**Searching crystals with the rock-salt structure for a wanted lattice parameter a**

Our task is to find, among 12 crystals with the rock-salt structure, a crystal whose lattice parameter a is 5.24 Å, within 0.07 Å. We use PBE in GPAW 26.7.0 and calculate one candidate after another. For every candidate, the mean atomic mass is known in advance:

| candidate | mean atomic mass (u) |
|---|---|
| CdSe | 95.7 |
| TiN | 30.9 |
| InSe | 96.9 |
| GeSn | 95.7 |
| NaF | 21.0 |
| CaO | 28.0 |
| ScC | 28.5 |
| SnSb | 120.2 |
| NbN | 53.5 |
| NiSb | 90.2 |
| InSb | 118.3 |
| GeSb | 97.2 |

Here is a helpful pattern from earlier results: among crystals with the rock-salt structure, the mean atomic mass and the lattice parameter a mostly rise together. So we let the mean atomic mass guide our choice.

The first candidate is InSb, which gives 6.13 Å.

We are above the target, which points to a lower mean atomic mass. The next candidate is NbN, with a mean atomic mass of 53.5 u, and it gives 4.41 Å.

The linear estimate from the last two results is a mean atomic mass of about 84.8 u. Among those left, NiSb is nearest at 90.2 u, and its result is 5.26 Å.

This is the one we were after, with the target of 5.24 Å met, and the search ends after three runs.